This report tracks a search: we vary the pressure for Zn5CdO6 (P3m1) until its lattice parameter c reaches 15.958 Å within 0.020 Å, calculating with PET-OMat-S in UPET. At present the workflow accepts just the settings 0, 4, 8, 12 and 16 GPa.

We begin with a run at 4 GPa, which gives 16.214 Å. The current value is too high, and pressure usually shortens the lattice parameters. The next run therefore uses 8 GPa and returns 16.097 Å. The last two runs define a straight line that meets the target at roughly 12.8 GPa. We take 12 GPa, the nearest available setting, and obtain 15.993 Å. The change goes the right way but does not reach the target yet. A run further on, at 16 GPa, gives 15.908 Å. No setting meets the tolerance. The neighbouring settings 12 GPa and 16 GPa bracket 15.958 Å, and 12 GPa comes closest with 15.993 Å. Interpolating linearly between them puts the target at about 13.6 GPa.

The table below lists all runs described above, in the order in which we made them.

| pressure (GPa) | c (Å) |
|---|---|
| 4 | 16.214 |
| 8 | 16.097 |
| 12 | 15.993 |
| 16 | 15.908 |